The aim is to find the pressure at which Si4PbC7 (P-6) has a volume per atom of 13.15 Å³, to within 0.04 Å³. Calculations were carried out with PBE+D3(BJ) in VASP. Calculations are available only at 0, 1, 2 and 3 GPa.

A first calculation at 0 GPa gives a value of 13.45 Å³.

So far the value is too high. It is known that pressure lowers the volume per atom. The search therefore continues with 1 GPa, and the result is 13.13 Å³.

The result is within the tolerance, so no further runs are needed. The search required two runs in total.